The aim is to find the pressure at which InAgSO (P3m1) has a Fermi velocity of 2.79 ×10⁵ m/s, to within 0.01 ×10⁵ m/s. Calculations use PBE in VASP 6.6.1. Calculations can be done at 0, 1, 2 and 4 GPa only.

The first run, at 0 GPa, gives 2.84 ×10⁵ m/s. The starting setting was at the edge of the range, and its value is too high. So the search can only move one way. Next is 1 GPa, with a result of 2.82 ×10⁵ m/s. A linear estimate from the last two runs puts the target near 2.5 GPa. We run at 2 GPa, the closest setting, and get 2.79 ×10⁵ m/s. The target is met within the tolerance, and the search is complete.